A search among crystals of four elements for a given maximum zone-centre phonon frequency without LO shift

The task is to identify, among 14 crystals of four elements, one with a maximum zone-centre phonon frequency without LO shift of 337.5 cm⁻¹ within 30.0 cm⁻¹. Calculations with PBE in GPAW are carried out for one candidate at a time. The table below gives the known mean atomic mass for every candidate.

```
candidate           mean atomic mass (u)
AlInBiAs (R3m)                     106.4
LaTiBiO6 (P312)                     54.6
Sr2ZrSnO6 (P4/mbm)                  48.1
KBa2PCl2 (P-6m2)                    69.3
BaTiTe2H2 (Pmm2)                    73.7
Cd2HgTe2Se (I-4m2)                 126.6
TiPbSO2 (P4/mmm)                    63.8
Mg2SiSnN4 (I-4)                     31.4
HfTl2As2S6 (P-3)                    84.5
PbBIF4 (F-43m)                      60.1
In4SbAs2P (Pm)                      95.2
CsKTeCl6 (F-43m)                    56.9
CsBa2PCl2 (P-6m2)                   84.9
SnPb2SeS2 (P3m1)                   112.7
```

Within crystals of four elements, earlier results suggest that the maximum zone-centre phonon frequency without LO shift is mostly lower where the mean atomic mass is higher. The candidates are chosen with this in mind.

The first candidate is CsBa2PCl2, whose maximum zone-centre phonon frequency without LO shift comes out as 235.9 cm⁻¹.

Because the result is too low, a candidate with a lower mean atomic mass followed, namely BaTiTe2H2 with 73.7 u. The calculated value is 1293.5 cm⁻¹.

From a linear estimate through the last two points, a mean atomic mass of about 83.8 u is expected to meet the target. HfTl2As2S6, with 84.5 u, lies closest, and it gave 359.4 cm⁻¹.

This crystal meets the requirement, and the search is accordingly closed.